Setting the volume per atom of BaGeO3 (cubic perovskite) by pressure

The goal is the pressure at which BaGeO3 (cubic perovskite) has a volume per atom of 11.887 Å³, to within 0.030 Å³. Each run uses r2SCAN in VASP 6.6.1. Runs are possible only at 0, 2, 4 and 8 GPa.

Start at 0 GPa. This gives 12.052 Å³. Current value: too high. Because pressure lowers the volume per atom, we move to 4 GPa. Result: 11.777 Å³. The linear estimate from the last two runs is about 2.4 GPa. We take 2 GPa, the nearest available, and obtain 11.906 Å³. Close enough to the target of 11.887 Å³. The search ends after three runs.

All runs described above appear below, in order.

```
pressure (GPa)  volume per atom (Å³)
0                             12.052
4                             11.777
2                             11.906
```